# Locating a target lattice parameter a within crystals with the cubic perovskite structure that contain boron

The question is which of 11 crystals with the cubic perovskite structure that contain boron has a lattice parameter a equal to 4.325 Å to within 0.050 Å. Candidates are calculated one after another with PBE, using VASP. Known values of mean atomic mass for all candidates:

```
candidate  mean atomic mass (u)
ScBS3                      30.4
WSiB3                      48.9
NbSiB3                     30.7
MnIrB3                     55.9
LiBC3                      10.8
RhBSe3                     70.1
AuBCl3                     62.8
CsBH3                      29.3
CrCdB3                     39.4
ScBSb3                     84.2
CrSiB3                     22.5
```

Among crystals with the cubic perovskite structure that contain boron, a higher mean atomic mass has mostly gone with a larger lattice parameter a in earlier results. The next candidate is chosen on this basis.

Candidate 1: NbSiB3. Calculated lattice parameter a: 3.853 Å. Below target. Selecting a higher mean atomic mass: WSiB3, mean atomic mass 48.9 u, result 3.828 Å. The value for WSiB3 deviates from the trend expected from its mean atomic mass. Factors other than mean atomic mass evidently contribute. The search goes on. Since the value falls short of the target, the search moves to a higher mean atomic mass. RhBSe3, at 70.1 u, gives 4.366 Å. This crystal is the one sought, and the search ends.